Screening crystals of two elements by minimum direct gap

This entry identifies which of 12 crystals of two elements has a minimum direct gap of 4.71 eV, within 0.20 eV. It calculates the minimum direct gap for one candidate at a time with PBE+D4 in VASP 6.6.1. A separate method, PBE, supplies the relaxed crystal structures used here. Below, the table shows the mean atomic mass of each candidate, available beforehand.

```
candidate	structure	mean atomic mass (u)
Si3N4	P31c	20
KCl	CsCl type	37
AlP	wurtzite	29
La2O3	P-3m1	65
Al2O3	C2/m	20
CdS	zinc blende	72
SiO2	P4_32_12	20
ZnO	wurtzite	41
Si3N4	Fd-3m	20
KI	CsCl type	83
AgI	zinc blende	117
ZnS	P6_3mc	49
```

In earlier results for crystals of two elements, the minimum direct gap is mostly smaller when the mean atomic mass is higher. The candidates are chosen with this in mind.

The first result, for AgI, is 1.34 eV. The result falls short of the target. The search moves to a lower mean atomic mass and takes ZnS (49 u), which gives 2.03 eV. Too low. A candidate with a lower mean atomic mass follows, namely Si3N4 (P31c) at 20 u, and yields 4.72 eV. This matches the target of 4.71 eV, and the search ends after three runs.